Among 14 films that contain zinc, a crystal with a surface energy of 1.36 J/m², within 0.09 J/m², is sought. Candidates are calculated one after the other with r2SCAN in the unnamed code. Earlier calculations provide the mean nearest-neighbour distance of every candidate, as shown below.

| candidate | crystal structure | film | mean nearest-neighbour distance (Å) |
|---|---|---|---|
| Zn4CdTe4Se(100) | Imm2 | 6.4 Å | 2.548 |
| ZnMoN2(11-20) | P6_3/mmc | 7.2 Å | 1.921 |
| MgZn4S5(100) | Imm2 | 7.6 Å | 2.288 |
| MgZn2P2(11-20) | P-3m1 | 7.8 Å | 2.425 |
| MgZnSeS(11-20) | P3m1 | 12.1 Å | 2.378 |
| MgZn4SeS4(11-20) | R3m | 3.9 Å | 2.264 |
| ZnAlIr4B4(110) | C2/m | 11.3 Å | 2.172 |
| ScZnAlO4(11-20) | R3m | 8.0 Å | 1.888 |
| Mg2ZnCdO4(010) | Amm2 | 12.0 Å | 1.959 |
| Na6ZnSn2(010) | C2/m | 11.0 Å | 2.905 |
| MgZnO2(11-20) | P3m1 | 4.9 Å | 1.903 |
| ZnSb(001) | Pbca | 8.1 Å | 2.596 |
| ZnSe(11-20) | wurtzite | 8.1 Å | 2.394 |
| Zn4BeTe2Se3(100) | Imm2 | 8.1 Å | 2.404 |

The selection is guided by a trend seen in earlier results for films that contain zinc: where the mean nearest-neighbour distance is larger, the surface energy is mostly lower.

A first calculation was made for Zn4CdTe4Se(100), giving 0.35 J/m². The value is too low. The search moves to a smaller mean nearest-neighbour distance. For MgZn4SeS4(11-20), with 2.264 Å, the result is 0.42 J/m². To bring the result up, a candidate with a smaller mean nearest-neighbour distance is needed. The next calculation is for MgZnO2(11-20), with a mean nearest-neighbour distance of 1.903 Å, and gives 1.38 J/m². The target of 1.36 J/m² is met by this crystal, so the search is ended here.